### Selecting one of the crystals of space group F-43m that contain oxygen by its density

We want a crystal among 10 crystals of space group F-43m that contain oxygen whose density is 4.29 g/cm³ to within 0.20 g/cm³. Each candidate is calculated separately with r2SCAN in GPAW.

The following table gives the mean atomic mass, already known, for each candidate.

| candidate | mean atomic mass (u) |
|---|---|
| Cd4SiSnO8 | 52 |
| NaNbSnBiO6 | 54 |
| NaLuCo4O8 | 40 |
| TiCO4 | 21 |
| TiSiO4 | 23 |
| SrCaZrTiO6 | 36 |
| TiSnO4 | 38 |
| TiGeO4 | 31 |
| MnGa4FeO8 | 37 |
| BaSrMgTeO6 | 47 |

In earlier results on crystals of space group F-43m that contain oxygen, the density was mostly higher for those with a higher mean atomic mass. This trend guides the choice.

1. MnGa4FeO8 is calculated first and gives 5.70 g/cm³.
2. The result lies above the target. A crystal with a lower mean atomic mass comes next, TiGeO4 (31 u), and gives 2.24 g/cm³.
3. A straight line through the last two results puts the target at a mean atomic mass of about 35 u. Of the remaining candidates, SrCaZrTiO6 comes nearest (36 u) and gives 4.70 g/cm³.

The search ends without a match. Based on the results so far and the rule guiding the search, the wanted crystal should have a mean atomic mass between 31 u and 36 u, but none of the untried candidates falls in that range. The closest result was that of SrCaZrTiO6, at 4.70 g/cm³.